Which of 12 crystals that contain chlorine has a refractive index of 1.615, within 0.030? To answer this, PBE+D3(BJ) calculations are run in Quantum ESPRESSO 7.5 on one candidate after another. Before these calculations, the structures were relaxed with a different method, PBEsol. For each candidate, the minimum direct gap is already known from earlier calculations. These values are listed below.

```
candidate  structure  minimum direct gap (eV)
NaCl       rock salt                      5.2
Na3Cl2F       I4/mmm                      5.0
Cs2TeCl6       Fm-3m                      2.8
Li3Cl2F       I4/mmm                      6.4
Rb2SnCl6       Fm-3m                      2.5
CsCl       rock salt                      5.1
LaClO         P4/nmm                      4.1
RbCl       rock salt                      5.1
KClO3            R3m                      5.1
KCl        rock salt                      5.3
AgCl       CsCl type                      2.4
AgCl       rock salt                      3.2
```

Among crystals that contain chlorine, earlier results show that those with a larger minimum direct gap mostly have a lower refractive index. This trend guided the choice of candidates. The first calculation is made for Rb2SnCl6 and gives 1.712. With the result too high, Cs2TeCl6 is chosen next for its larger minimum direct gap of 2.8 eV. It gives 1.825. With Cs2TeCl6, the result moved in the direction opposite to the one suggested by the minimum direct gap. The rule of thumb is thus only approximate, and the search proceeds. Since the result lies above the target, the next candidate should have a larger minimum direct gap. This is LaClO, with 4.1 eV, and its calculation gives 2.092. Against the rule of thumb, LaClO lies further from the target than the previous candidate. Evidently the minimum direct gap is not all that counts, and further candidates are considered. Since the result lies above the target, the next candidate should have a larger minimum direct gap. This is Li3Cl2F, with 6.4 eV, and its calculation gives 1.638. This crystal is therefore the one that was sought, found after four runs.